**Which of the crystals that contain tungsten has the wanted density of states near the Fermi level**

This search covers 8 crystals that contain tungsten. The target density of states near the Fermi level is 0.35 states/eV per atom, with a tolerance of 0.01 states/eV per atom. One candidate at a time is calculated with rSCAN, using VASP. The crystal structures had been relaxed beforehand with a different method, PBE+D3(BJ).

Before the search, the mean atomic mass is known for all candidates. Here are the values.

```
candidate  structure  mean atomic mass (u)
TaWSeS3         P3m1                  90.0
ReWSeS3         P3m1                  90.9
TaWSe2S2        P3m1                  97.8
ReWSe2S2        P3m1                  98.7
WMoS2O2        P-6m2                  62.7
ReWS4             Pm                  83.0
ReWSe3S         P3m1                 106.5
WS2        CdI2 type                  82.7
```

Among crystals that contain tungsten, a higher mean atomic mass mostly goes with a higher density of states near the Fermi level. Earlier results show this. We use it to choose the next candidate.

The search begins with ReWS4, which gives 0.44 states/eV per atom. Since the result is too high, the next candidate has a lower mean atomic mass. It is WMoS2O2, whose mean atomic mass is 62.7 u. The calculation gives 0.11 states/eV per atom. A straight line through the last two results puts the target at a mean atomic mass of about 77.5 u. Among the remaining candidates, WS2 comes nearest, at 82.7 u. It gives 0.35 states/eV per atom. The result lies within the tolerance. So this is the crystal sought.